This section determines the strain along [0001] under uniaxial stress that brings the volume per atom of Tl (hcp) to 29.862 Å³, to within 0.009 Å³, using r2SCAN as implemented in GPAW. Calculations are available only at the settings -1, -0.5, 0, +0.5 and +1 %.

A first calculation at 0 % gives a value of 29.846 Å³. At this stage the value was too low. It is known that stretching a crystal usually gives it more volume. The search therefore turned to +1 %, and the result was 29.940 Å³. The runs at 0 % and +1 % enclose the target, so +0.5 %, which lies between them, is tried next and gives 29.889 Å³. No available setting meets the tolerance. The settings 0 % and +0.5 % are neighbours, and the target of 29.862 Å³ lies between their results, but neither result is close enough. The closer of the two is 0 %, with 29.846 Å³. A straight line between the two results reaches the target at about +0.19 %.

The following table summarizes every run in the order in which it was performed.

| strain (%) | volume per atom (Å³) |
|---|---|
| 0 | 29.846 |
| 1 | 29.940 |
| 0.5 | 29.889 |